For Ni (hcp), I want to know at which thickness of a film with (0001) faces the mean nearest-neighbour distance equals 2.4656 Å to within 0.0010 Å. I run the chgnet package with CHGNet 0.3.0 at a series of settings to find out. My runs are restricted to 4, 8, 12.1 and 16.1 Å.

My first calculation was at 4 Å. The result is 2.4403 Å. First run: extreme setting, value too low. Remaining settings lie on one side. Run at 8 Å gives 2.4655 Å. Since this is within the tolerance, no further runs were needed.